Target band gap within crystals that contain gallium

Using G0W0@PBE in VASP 6.6.1, candidates from 15 crystals that contain gallium are calculated in turn to find a band gap of 2.19 eV, within 0.20 eV. The crystal structures had been relaxed with LDA before these calculations. Candidates with their known mean atomic mass:

| candidate | mean atomic mass (u) |
|---|---|
| Al2GaInN4 (P3m1) | 37 |
| ScAl4GaN6 (P3m1) | 26 |
| Ga4AsP3 (Amm2) | 56 |
| GaP (zinc blende) | 50 |
| Ga3PO7 (R3m) | 32 |
| GaP (R-3m) | 50 |
| GaP (wurtzite) | 50 |
| GaSb (wurtzite) | 96 |
| GaIn5P6 (Pm) | 69 |
| Ga3As2P (I-4m2) | 65 |
| YGaN2 (P3m1) | 47 |
| ScAl2GaO6 (R3) | 26 |
| Al3GaSb4 (P-4m2) | 80 |
| ScAlGaInO6 (R3) | 35 |
| GaAlN2 (P-6m2) | 31 |

For crystals that contain gallium, earlier calculations found a smaller band gap mostly where the mean atomic mass is higher. The next candidate is picked on that basis.

The search begins with Ga3As2P, whose band gap is 1.82 eV. Since the value is too low, Ga4AsP3 is tried next for its lower mean atomic mass of 56 u. It gives 1.87 eV. To raise the result, the next crystal has a lower mean atomic mass: GaP (zinc blende), at 50 u. Its calculation gives 2.07 eV. The search ends here, with this crystal as the answer.